A worked example: biaxial strain in the (100) plane and the strain normal to the plane of TaNbCN (P4/mmm)

The task is to find the biaxial strain in the (100) plane at which TaNbCN (P4/mmm) has a strain normal to the plane of -1.730 %. A result within 0.200 % counts. We use r2SCAN in VASP 6.6.1. Our choice is limited to -2.4, -1.2, +1.2 and +2.4 %. Any other setting is outside what we can compute.

We start at -2.4 %. The result is 2.048 %.

So far the value is too high. Since a crystal that is stretched in a plane usually gets thinner across it, the search moves to -1.2 %. That run gives 0.960 %.

The last step went the right way, but not far enough. So we go further, to +1.2 %. It gives -0.850 %.

A linear estimate from the last two runs puts the target near +2.4 %. We take the closest setting we have, +2.4 %. The result is -1.637 %.

This is close enough to the target of -1.730 %. We stop here.